For SiGeO4 (P2_1), the aim is to find the strain along [100] under uniaxial stress at which the volume per atom comes to 15.39 Å³, within 0.01 Å³, using r2SCAN calculations in GPAW. Within this work, runs are possible at 0, +0.5, +1 and +1.5 % and at no other settings.

With 0 % as the first setting, the result is 15.31 Å³. It is known that stretching a crystal usually gives it more volume. With the present value too low, the next run therefore uses +1 %, which yields 15.48 Å³. According to a linear estimate from the last two runs, the target lies near +0.47 %. The closest available setting, +0.5 %, gives 15.39 Å³. This is within the tolerance, so the search ends here.